**Finding the biaxial strain in the (0001) plane at which Cu2BrCl (P3m1) reaches a chosen density**

For Cu2BrCl (P3m1), the question is what biaxial strain in the (0001) plane gives a density of 4.63 g/cm³, within 0.01 g/cm³. Runs at different settings were calculated in GPAW with PBE. It should be kept in mind that runs are possible only at -0.8, 0, +0.8 and +1.6 %.

At +1.6 %, the first calculation gives 4.52 g/cm³.

Because stretching a crystal usually lowers its density, and the value at this point is too low, it makes sense to move to +0.8 %. This run gave 4.56 g/cm³.

A straight line through the last two runs reaches the target at about −0.60 %. The nearest setting available is −0.8 %, which gives 4.63 g/cm³.

With this value inside the tolerance, the search is finished.